This section describes a search for the share of Sn replaced by Si that brings the lattice parameter c of SnO2 (rutile) to 2.8809 Å, within a tolerance of 0.0100 Å. All runs used rigid-ion Morse in LAMMPS. The setting can take only the values 0, 25, 50 and 75 %, and no other values were available for the calculations.

We started at 0 %, which gives 3.1686 Å.

Because the first run was made at an extreme setting and its value came out too high, the search can move in one direction only. With 25 %, the result is 3.0636 Å.

Fitting a straight line to the last two points gives an estimate of about 69 %. The next run is at the nearest available setting, 75 %, and gives 2.8789 Å.

The result falls within the tolerance, which completes the search after three runs.